## How the elastic constant C12 of SrGaGeH (P3m1) depends on biaxial strain in the (0001) plane: status of the search

The aim of this search is the biaxial strain in the (0001) plane that brings the elastic constant C12 of SrGaGeH (P3m1) to 19.2 GPa within 0.7 GPa. All runs use PBEsol in Quantum ESPRESSO. I can only run calculations at the following settings: 0, +1, +2 and +3 %.

At 0 % I get 32.9 GPa. Since the first value, taken at one end of the available settings, was too high, the remaining candidates all lie on a single side. Next comes +2 %, and it gives 23.0 GPa. The linear estimate from the last two runs is about +2.8 %. At +3 %, the nearest setting I can use, the result is 19.3 GPa. That is close enough to the target of 19.2 GPa, and the search ends here.